This workflow searches 11 crystals of four elements for a minimum optical phonon frequency of 55.77 cm⁻¹, accepting results within 5.00 cm⁻¹. Each candidate is calculated in turn with PBEsol in the unnamed code.

The candidates and their bulk modulus, as found in earlier calculations, are as follows.

| candidate | bulk modulus (GPa) |
|---|---|
| ZrHfNb2N4 (I-4m2) | 302.9 |
| AlGa2Cu3O6 (C2/m) | 172.1 |
| B7Sb2As2P3 (R3m) | 136.9 |
| K2MnCoF6 (P4/mmm) | 73.7 |
| Be2Cd2Te3Se (C2) | 52.8 |
| MgZn4CdO6 (Cm) | 131.8 |
| HfTi2VN4 (Pmm2) | 295.6 |
| Ga2CuPS2 (I-4m2) | 86.3 |
| Y2Al3SiSn (Cm) | 81.3 |
| TaNbVN3 (Amm2) | 343.2 |
| Al2Ga4As3P3 (P3m1) | 77.1 |

The search draws on a trend seen in earlier results for crystals of four elements, where a higher bulk modulus mostly comes with a higher minimum optical phonon frequency.

1. For the first candidate, B7Sb2As2P3, the result is 66.43 cm⁻¹.
2. The result lies above the target. We therefore move to a lower bulk modulus and try MgZn4CdO6 (131.8 GPa), which gives 54.45 cm⁻¹.

With this result inside the tolerance, the crystal sought has been found.